Longitudinal speed of sound across crystals of three elements: a screening study

Which of the 13 crystals of three elements reaches a longitudinal speed of sound of 4.96 km/s, within 0.20 km/s? To answer this, PET-OMat-S calculations in UPET 0.3.1 are run for one candidate at a time.

Each candidate's mean atomic mass, known beforehand, appears in the table below.

```
candidate,structure,mean atomic mass (u)
ZrV2H4,I4_1/a,28.2
HfWC,P3m1,124.8
W3Si5Ge,Fmm2,85.0
Ag4TeSe5,I4/m,95.4
CoPt3Si4,Cm,94.6
HfTiC2,P4/mmm,62.6
WMoO6,P4/mmm,47.0
Zr2Ti3N5,C2/m,39.6
FeCo2Ni,I4/mmm,58.1
TiWSi4,Amm2,57.3
Ru4SbP,P4mm,92.8
InSnBi,I4mm,147.5
TiWSi2,Pmc2_1,72.0
```

In earlier results for crystals of three elements, the longitudinal speed of sound is mostly lower where the mean atomic mass is higher. This is used to choose the next candidate.

The first candidate is HfTiC2, with a longitudinal speed of sound of 7.01 km/s. With the result too high, Ag4TeSe5 is chosen for its higher mean atomic mass of 95.4 u. It yields 3.48 km/s. Linear estimation from the last two results suggests a mean atomic mass of about 81.6 u. With 85.0 u, W3Si5Ge is the nearest candidate left. It yields 6.36 km/s. Drawing a straight line through the two latest results gives a mean atomic mass of about 90.1 u. Among the remaining crystals, Ru4SbP (92.8 u) is nearest, with a result of 5.21 km/s. From a linear estimate through the last two results, the target lies near a mean atomic mass of 94.5 u. The closest remaining candidate is CoPt3Si4, at 94.6 u, which gives 5.08 km/s. With this result, the crystal sought has been found.